At which biaxial strain in the (0001) plane does the volume per atom of InAgAu4 (R3) reach 17.354 Å³, within 0.020 Å³? I answer this with PBEsol calculations in VASP 6.6.1. You can choose among -1, 0, +1 and +2 %, since these are the settings at which runs can be done.

I begin with 0 %, which yields 17.498 Å³. With the value too high, I look at what we know: stretching a crystal usually gives it more volume. This points me to -1 %, and that run gives 17.345 Å³. That is within the tolerance, which ends the search.